A target surface energy in films with (100) faces that contain palladium

Out of 12 films with (100) faces that contain palladium, we want the one with a surface energy of 1.43 J/m², give or take 0.03 J/m². Each candidate gets its own EAM run in LAMMPS. Here is what earlier calculations give for the mean nearest-neighbour distance of each candidate.

```
candidate      crystal structure    film  mean nearest-neighbour distance (Å)
MgPd2Pt5(100)             I4/mmm   5.8 Å                                2.684
Fe2PdPt(100)              I4/mmm   7.6 Å                                2.569
Au3Pd(100)                  C2/m   4.7 Å                                2.721
AuPd(100)                 P4/nmm   7.2 Å                                2.695
Fe3Co2Pd(100)               Cmmm   4.0 Å                                2.450
Ni3Pd2(100)                 C2/m  11.2 Å                                2.513
Pd3Pt2(100)                 C2/m  12.1 Å                                2.682
Pd2Pt3(100)                 C2/m  12.0 Å                                2.708
AgPd3(100)                I4/mmm   5.8 Å                                2.715
FeCoPd(100)                 I4mm   4.2 Å                                2.468
Au3Pd2(100)                 C2/m   4.0 Å                                2.696
TaPd3(100)                I4/mmm   5.9 Å                                2.684
```

For films with (100) faces that contain palladium, a larger mean nearest-neighbour distance mostly goes with a lower surface energy. That is what earlier results show. So it guides our choice.

1. The first run is Au3Pd2(100), and it gives 1.31 J/m².
2. The value is too low, so we move to a smaller mean nearest-neighbour distance. We take MgPd2Pt5(100) (2.684 Å) and get 1.75 J/m².
3. Above target. Next is AuPd(100), whose mean nearest-neighbour distance is larger, at 2.695 Å. We get 1.43 J/m².

That matches 1.43 J/m². This is the one. It took three runs.